## The electron affinity of films that contain aluminium and a search for a set value

The task is to find, among 12 films that contain aluminium, a crystal whose electron affinity is 3.298 eV within 0.090 eV. Each candidate is calculated in turn with PBE, using ABINIT 10.8.3. Table: band gap for each candidate, taken from earlier calculations.

\begin{tabular}{lrrr}
\hline
candidate & crystal structure & film & band gap (eV) \\
\hline
KAlBrF3(100) & – & 7 Å, Br at the surface & 4.44 \\
AlB2N3(100) & I-4m2 & 6.8 Å & 1.46 \\
Al3GaO6(100) & – & 12 Å, Ga at the surface & 3.54 \\
AlGa3AsP3(010) & Cm & 5.9 Å & 0.48 \\
MgAlGaO4(11-20) & R3m & 4.8 Å & 2.70 \\
Al2O3(110) & C2/m & 8.6 Å & 3.18 \\
AlH3(010) & Pnnm & 7.4 Å & 2.97 \\
Ga3AlAs4(11-20) & P3m1 & 10.1 Å & 1.23 \\
Al2Ga2AsP3(010) & Cm & 3.9 Å & 2.04 \\
AlBN2(11-20) & R3m & 8.6 Å & 2.46 \\
Al5AsP4(11-20) & R3m & 5.9 Å & 0.39 \\
AlGa2P2N(010) & Cm & 7.3 Å & 1.74 \\
\hline
\end{tabular}

Earlier results for films that contain aluminium show that those with a larger band gap mostly have a smaller electron affinity. This guides the choice of the next candidate.

Starting with MgAlGaO4(11-20), the electron affinity comes out as 3.742 eV.

Above the target: the next choice is Al2O3(110), with a larger band gap of 3.18 eV, giving 3.237 eV.

The match is within the tolerance, so the search over crystals is complete.